This section describes a search among 11 crystals of space group Immm for one whose Fermi velocity equals 2.5 ×10⁵ m/s, within 0.2 ×10⁵ m/s. Each candidate is calculated individually with PBE in SIESTA 5.4.2. All calculations were performed on structures that had been relaxed beforehand with PBEsol. The table below gives the known mean atomic mass of every candidate.

```
candidate  mean atomic mass (u)
In3Ni                     100.8
Ni2Pd                      74.6
W3Mo                      161.9
Cu2Pt                     107.4
NbPt2                     161.0
Ni2Au                     104.8
WMo3                      117.9
Ni2Pt                     104.2
AlCo2Ir                    84.3
VPt2                      147.0
Co2Pd                      74.8
```

Previous calculations on crystals of space group Immm show a tendency for the Fermi velocity to be higher when the mean atomic mass is higher. This tendency informs the choice of the next candidate.

1. NbPt2 is taken as the first candidate. The calculated Fermi velocity is 6.3 ×10⁵ m/s.
2. The target has been exceeded, which calls for a lower mean atomic mass. The next candidate is Cu2Pt, with 107.4 u, and the result is 6.7 ×10⁵ m/s.
3. The outcome for Cu2Pt runs against the rule of thumb, as it moves away from the target. The mean atomic mass is therefore not a complete guide, and further candidates are considered. Since the result exceeds the target, the next candidate should have a lower mean atomic mass. Ni2Pd, at 74.6 u, is selected and yields 2.5 ×10⁵ m/s.

With this result the search is complete after three runs. The crystal matches 2.5 ×10⁵ m/s within the tolerance.